At which biaxial strain in the (0001) plane does the band gap of W2TeSeS2 (P3m1) reach 0.753 eV, to within 0.008 eV? Calculations with LDA in Elk can answer that. Before these calculations, the crystal structures had been relaxed with r2SCAN+D3(BJ). The search is confined to -3, -2, -1 and 0 %, as these are the only settings at which runs can be made.

To begin with, a calculation at 0 % yields 0.675 eV. With the first run at a limit of the range and its value too low, the remaining candidates all lie on one side. Trying -1 % next gives 0.701 eV.

A straight line through the last two runs reaches the target at about -3.0 %. The nearest available setting is -3 %, which gives 0.774 eV. Drawing a straight line through the last two results points to roughly -2.4 %. The closest setting on offer, -2 %, yields 0.735 eV. The two neighbouring settings -3 % and -2 % straddle the target of 0.753 eV, but neither result is close enough to count. The smaller miss belongs to -2 %, with 0.735 eV. Joining the two results with a straight line puts the target at about -2.5 %.